The task is to find, among 13 crystals of space group P4/mmm that contain palladium, one with a Fermi velocity of 2.40 ×10⁵ m/s, within 0.20 ×10⁵ m/s. Candidates are calculated one by one with PBEsol in VASP.

From earlier calculations, the mean nearest-neighbour distance is known for every candidate. It is listed below.

```
candidate	mean nearest-neighbour distance (Å)
TiPd	2.752
AgPd2Sn	2.810
CuPd2Sn	2.754
AuPd2Sn	2.829
PdMoSi2	2.588
TiCdPd2	2.704
MgTiPd2	2.699
CoPd3	2.604
CoPd	2.612
Ga2PdPt	2.664
Co2Pd	2.471
InPd2Sn	2.838
Mn2FePd	2.493
```

Earlier data on crystals of space group P4/mmm that contain palladium help here. Those with a larger mean nearest-neighbour distance tend to have a higher Fermi velocity. So the mean nearest-neighbour distance points to the next candidate.

1. Start with CoPd. Result: 3.23 ×10⁵ m/s.
2. The last result is too high. So a crystal with a smaller mean nearest-neighbour distance is next: PdMoSi2, with 2.588 Å. It gives 3.92 ×10⁵ m/s.
3. The result for PdMoSi2 moved away from the target. This goes against the rule of thumb. So the mean nearest-neighbour distance is not all that counts. The search goes on. Since the result is too high, the next candidate has a smaller mean nearest-neighbour distance. This is Mn2FePd, with 2.493 Å. Its result: 2.79 ×10⁵ m/s.
4. The result is above the target. So the next pick is Co2Pd, with a smaller mean nearest-neighbour distance of 2.471 Å. It gives 2.34 ×10⁵ m/s.

This crystal matches the target 2.40 ×10⁵ m/s. The search stops after four runs.